At which strain along a shortest lattice vector under uniaxial stress does the electron affinity of Ge2SeS (single layer) reach 3.14 eV, within 0.02 eV? Calculations with HSE06 in VASP 6.6.1 answer this. Structure relaxation was done separately, with PBEsol. The runs are limited to 0, +1, +2 and +4 %.

First run: at 0 %, the value is 3.05 eV. The first run at an extreme setting gave a value that was too low. This leaves settings on one side only. We therefore try +1 %. The result is 3.13 eV. This is close enough to the target of 3.14 eV. The search is complete.